Matching a target band gap within crystals of three elements

Task: among 9 crystals of three elements, find one with a band gap of 1.3 eV, within 0.2 eV. Method: PBEsol+D3(BJ). Program: VASP. One candidate per run. Before these calculations, the structures had been relaxed with PBE+D3(BJ). Known mean atomic mass of the candidates:

| candidate | mean atomic mass (u) |
|---|---|
| BiSbTe3 (C2/m) | 143 |
| AlOF (Pmmn) | 21 |
| AlB3As4 (Imm2) | 45 |
| In2SeS (P-6m2) | 85 |
| GaIn2S4 (P3m1) | 61 |
| MgSnO2 (P4/nmm) | 44 |
| CdPTe3 (C2/m) | 105 |
| MgB2H8 (P-3m1) | 5 |
| GaInSe2 (R3m) | 86 |

Earlier data on crystals of three elements: mean atomic mass and band gap mostly move in opposite directions. So a higher mean atomic mass points to a smaller band gap. This guides the selection.

First candidate: AlB3As4. Its band gap comes out at 0.0 eV.

The result is too low. Next is a crystal with a lower mean atomic mass: MgB2H8, with 5 u. It gives 4.6 eV.

A straight line through the last two results puts the target at a mean atomic mass of about 34 u. Of the candidates left, MgSnO2 comes nearest with 44 u, and it gives 1.4 eV.

This is the crystal we were looking for. No further candidate is needed.